The goal is a maximum zone-centre phonon frequency without LO shift of 664.94 cm⁻¹, within 20.00 cm⁻¹. There are 9 crystals of two elements to choose from, and each is calculated with AM05 in SIESTA only when needed.

For each candidate, the volume per atom was obtained in earlier calculations. The values are collected here.

| candidate | volume per atom (Å³) |
|---|---|
| AlN (zinc blende) | 10.5 |
| YMg (CsCl type) | 26.8 |
| BN (zinc blende) | 5.9 |
| Cu2Si (P-62m) | 11.8 |
| GeO2 (Pbcn) | 9.5 |
| NbMo (CsCl type) | 16.3 |
| LaIn3 (Cu3Au type) | 26.3 |
| Ta2C (CdI2 type) | 13.5 |
| CuCl (wurtzite) | 19.2 |

In earlier results for crystals of two elements, crystals with a larger volume per atom mostly show a lower maximum zone-centre phonon frequency without LO shift. That is the rule used here to select candidates.

As a first candidate, Cu2Si gives 361.58 cm⁻¹.

Too low. A smaller volume per atom is needed, so GeO2 (9.5 Å³) is next, giving 771.61 cm⁻¹.

Drawing a straight line through the last two results gives a volume per atom of about 10.1 Å³. The closest remaining candidate is AlN, at 10.5 Å³, which gives 661.32 cm⁻¹.

The search among the candidates therefore ends with this crystal, whose result lies within the tolerance.